Which of 9 crystals of space group C2/m has a density of 4.51 g/cm³, within 0.20 g/cm³? The density is calculated with vdW-DF-C09 in SIESTA, one candidate at a time. For each candidate, the mean atomic mass is already available:

\begin{tabular}{lr}
\hline
candidate & mean atomic mass (u) \\
\hline
YNbO4 & 40.97 \\
Si3GeO8 & 23.74 \\
Sr2HfTaO6 & 63.07 \\
Zr2SiGeO8 & 34.26 \\
Pt2RhTe6 & 139.85 \\
Ca3V2O8 & 26.93 \\
Sr2ZrHfN4 & 62.62 \\
HgMo4Pb & 131.93 \\
PSeS & 47.34 \\
\hline
\end{tabular}

Among crystals of space group C2/m, a higher mean atomic mass has mostly gone with a higher density in earlier results, and the search uses this as a guide. The search starts with HgMo4Pb, which gives 12.63 g/cm³. The value is too high. With a lower mean atomic mass of 26.93 u, Ca3V2O8 is next and gives 3.54 g/cm³. By a linear estimate, the target lies at a mean atomic mass of about 38.13 u. The next candidate is YNbO4, nearest at 40.97 u, with a result of 4.47 g/cm³. The result lies within the tolerance, so this crystal is the one sought. The search took three runs.